A crystal with a set band gap, sought among crystals of space group Fm-3m

Target: a band gap of 1.06 eV, within 0.10 eV, among 11 crystals of space group Fm-3m. Each candidate is calculated in turn with revTPSS in VASP.

The candidates and their formation energy, taken from earlier calculations:

```
candidate,formation energy (eV/atom)
Rb3SbBr6,-1.3880
Cs2AlAgH6,-0.0965
Tl3SbBr6,-0.7255
Ca2NbAlO6,-2.9361
Sr2NbAlO6,-2.9942
Li2NbBiO6,-1.5712
Ba2CaMoO6,-2.7153
Cs2NaAlH6,-0.3314
TaCo6W,-0.1418
Mg6SiTe2C,-0.3282
Mg2NbAlO6,-2.3505
```

Among crystals of space group Fm-3m, a higher formation energy has mostly gone with a smaller band gap in earlier results. The choice is guided by this. First candidate: Sr2NbAlO6. Result: 2.86 eV. Above target, so the next candidate has a higher formation energy: Tl3SbBr6 at -0.7255 eV/atom, giving 1.01 eV. The target of 1.06 eV is met by this crystal. The search is complete after two runs.